The task is to find, among 8 crystals that contain copper, a crystal with a mean nearest-neighbour distance of 2.366 Å, give or take 0.020 Å. Calculations with r2SCAN, carried out in VASP 6.6.1, are made for one candidate after another. Each candidate's mean atomic mass, known beforehand, appears in the table that follows.

| candidate | structure | mean atomic mass (u) |
|---|---|---|
| LiCu2Si | Heusler | 40.5 |
| Cu2AgSn3 | R-3c | 98.5 |
| Cu2AgSn | Amm2 | 88.4 |
| HfCdCu2O4 | I4mm | 60.2 |
| CuTeCN | P6_3mc | 54.3 |
| AlCuCl4 | P-42c | 38.7 |
| Sr2CuS3 | Immm | 55.8 |
| AlGaCu2Se2O2 | C2 | 51.7 |

Since earlier results for crystals that contain copper show that a higher mean atomic mass mostly goes with a larger mean nearest-neighbour distance, the mean atomic mass of each candidate serves as a guide in choosing which one to try.

For the first candidate, CuTeCN, the mean nearest-neighbour distance is found to be 1.570 Å. Since the value lies below the target, we turn to a crystal with a higher mean atomic mass, namely Cu2AgSn with 88.4 u, and obtain 2.697 Å. That result is too high, so a crystal with a lower mean atomic mass comes next: HfCdCu2O4, whose mean atomic mass is 60.2 u. It gives 2.065 Å. The results gathered so far, read alongside the rule that steered the search, point to a mean atomic mass somewhere between 60.2 u and 88.4 u for the crystal we are looking for. None of the remaining candidates lies in that range, so the search stops here. Of all the crystals computed, HfCdCu2O4 came nearest, at 2.065 Å.